LaMg2Ni9 (R-3m): finding the biaxial strain in the (0001) plane that gives the wanted in-plane stress

For LaMg2Ni9 (R-3m), which biaxial strain in the (0001) plane gives an in-plane stress of 1.40 GPa? A result within 0.30 GPa counts. We find out with PBEsol in Quantum ESPRESSO. Only a fixed set of settings can be run: -1, -0.5, +0.5 and +1 %.

We start at +1 %. The result is 2.60 GPa. The last value was too high. Since more stretching needs more tensile stress, the right move is toward +0.5 %. The result there is 1.33 GPa. The search ends here, after two runs, since this result meets the target within the tolerance. To hit exactly 1.40 GPa, interpolation between the runs suggests about +0.528 %.